### Search over share of I replaced by Te for a target lattice parameter c in BaI2 (P-62m)

This report covers a search for the share of I replaced by Te that gives BaI2 (P-62m) a lattice parameter c of 4.94 Å within 0.01 Å, based on PBEsol calculations in Quantum ESPRESSO. Runs can only be made at the following settings: 0, 5.56, 8.33 and 16.67 %.

Starting at 8.33 %, the result is 5.01 Å. This is too high, and the direction is not yet known. A second run at 0 % gives 5.09 Å. A straight line through the last two runs reaches the target at about 15.6 %. The nearest available setting, 16.67 %, gives 4.94 Å. This agrees with the target within tolerance, which ends the search.